**Identifying a crystal with a specified minimum direct gap among crystals that contain selenium**

The minimum direct gap of 9 crystals that contain selenium is calculated one candidate after another with WC in Elk, until one is within 0.090 eV of 3.306 eV. The crystal structures had been relaxed with PBEsol before these calculations. For all candidates the mean atomic mass is known in advance. The values are:

| candidate | mean atomic mass (u) |
|---|---|
| Zn2TeSe (P-4m2) | 84 |
| Li2Se (antifluorite) | 31 |
| Pb3TeSeS (P3m1) | 143 |
| ZnHgSeS (P3m1) | 94 |
| Cd2SeS (P-4m2) | 84 |
| NaYSe2 (R-3m) | 67 |
| Zn2Be2Te2SeS (P3m1) | 64 |
| ZnCdTeSe (P3m1) | 96 |
| Zn2Cd2Te2SeS (P3m1) | 90 |

Earlier results for crystals that contain selenium show that those with a higher mean atomic mass mostly have a smaller minimum direct gap. This was used to guide the choice.

1. The first calculation is for Zn2Cd2Te2SeS and gives 0.593 eV.
2. Since the value is too low, the next candidate should have a lower mean atomic mass. Li2Se (31 u) is chosen and gives 3.261 eV.

The search ends here, as this crystal fits the target. In total, two runs were made.